Tuning the band gap of Si (diamond) by shear strain between [001] and [110]

Calculations with PBEsol, carried out in SIESTA, are used to find the shear strain between [001] and [110] that brings the band gap of Si (diamond) to 0.483 eV, within 0.020 eV. The data cover the settings 0, +1.5, +3 and +4.5 % and no others.

The search begins at +1.5 %, with a result of 0.393 eV. This is too low. A single run does not show which way to go, so a second run is made at +4.5 %. It gives 0.155 eV.

A straight line through the last two runs reaches the target at about +0.4 %. The nearest available setting is 0 %, which gives 0.474 eV. With that, the result lies within the tolerance, and the search stops after three runs.